Objective: identify which of 13 crystals of space group F-43m has a band gap of 6.33 eV, within 0.20 eV. The band gap is calculated for one candidate at a time with HSE06 in VASP 6.6.1. The following table gives the mean atomic mass of every candidate, which is available in advance.

| candidate | mean atomic mass (u) |
|---|---|
| BaCaScTaO6 | 50 |
| LiYbRhSb | 101 |
| MgZrInIr | 106 |
| SiGeO4 | 27 |
| TiSiO4 | 23 |
| Li6PIO5 | 22 |
| MgZrAlIr | 84 |
| MgZrTlIr | 128 |
| Li6PBrO5 | 18 |
| LiScRhSb | 69 |
| HfSiO4 | 45 |
| Li6PClO5 | 14 |
| SiGe6O8 | 39 |

The choice is guided by earlier results for crystals of space group F-43m: in these, the band gap is mostly smaller where the mean atomic mass is higher.

The search begins with LiYbRhSb, which gives 0.00 eV.

To raise the result, Li6PClO5 is chosen, whose mean atomic mass is lower (14 u). Its value is 7.32 eV.

Linear estimate: target at mean atomic mass ≈ 26 u. Nearest remaining candidate: SiGeO4, mean atomic mass 27 u. Result: 6.38 eV.

The result agrees with the target of 6.33 eV within the tolerance. This crystal is therefore the one sought, found after three runs.